Using PBEsol in VASP 6.6.1, we look for the shear strain between [100] and [010] that brings the band gap of ScAlGa2N4 (Pm) to 2.569 eV, within 0.009 eV. Now, runs can be done at 0, +2.25, +4.5 and +6.75 %, but not at any other setting.

Our opening run at 0 % yields 2.763 eV.

The first run lay at the limit of the available settings, and its value is too high. Of the settings left, +4.5 % is taken next. The result is 2.658 eV.

From the last two runs, a straight line suggests about +8.3 %. So +6.75 % is next, being the nearest we have, and it comes out at 2.573 eV.

So we have hit the target of 2.569 eV within the tolerance, and it took three runs in total.